At which biaxial strain in the (010) plane does the volume per atom of W3MoS8 (Pmm2) come to 16.80 Å³, within 0.05 Å³? Calculations with GFN1-xTB in tblite answer the question. For this question, the data set offers runs at -3.6, -2.4, -1.2 and 0 % and nowhere else.

Starting at 0 %, the calculation gives 17.16 Å³. The current value is too high, and stretching a crystal usually gives it more volume. The search therefore continues with -1.2 %, where it finds 16.82 Å³. This value falls within the tolerance of the target, so the search ends here after two runs.